### Matching a chosen effective electron mass within a set of crystals that contain caesium

Which of these 12 crystals that contain caesium reaches an effective electron mass of 0.384 mₑ, to within 0.020 mₑ? To find out, we run r2SCAN calculations in GPAW, one crystal after another. Here is the band gap for each candidate, as found in earlier calculations.

```
candidate                  band gap (eV)
CsGeBr2Cl (Cm)                     1.565
CsKH2F4 (I422)                     7.290
CsBaH3 (cubic perovskite)          2.546
Cs2SiCl3F3 (Fmm2)                  5.325
Cs2HI (P4/mbm)                     3.291
Cs2Tl2Br3Cl3 (Fmm2)                0.862
Cs2SnPbF6 (P4/mmm)                 2.195
CsAu2Cl3 (Cmcm)                    2.251
CsCdIBr2 (P4/mmm)                  0.878
CsClO3 (R3m)                       5.712
Cs8TeSeS2 (C2/m)                   2.195
Cs3YBr6 (Fm-3m)                    4.781
```

In earlier results for crystals that contain caesium, the effective electron mass was mostly larger where the band gap was larger. We use that to pick the next candidate.

1. We start with Cs2SiCl3F3, which gives 0.565 mₑ.
2. We need to come down, so we try Cs3YBr6, whose band gap of 4.781 eV is smaller. The calculation gives 0.410 mₑ.
3. That is too high, so we move to a crystal with a smaller band gap: Cs2HI, at 3.291 eV. It gives 0.673 mₑ.
4. The rule of thumb did not hold for Cs2HI, whose result moved away from the target. So band gap alone does not decide it. We need to come down, so we try CsGeBr2Cl, whose band gap of 1.565 eV is smaller. The calculation gives 0.242 mₑ.
5. Too low, so we pick a candidate with a larger band gap. CsBaH3 has 2.546 eV and gives 0.505 mₑ.
6. The result is above the target. Next is Cs2SnPbF6, whose band gap is smaller at 2.195 eV, and it comes out at 0.396 mₑ.

The result lies within the tolerance, which makes this crystal the answer.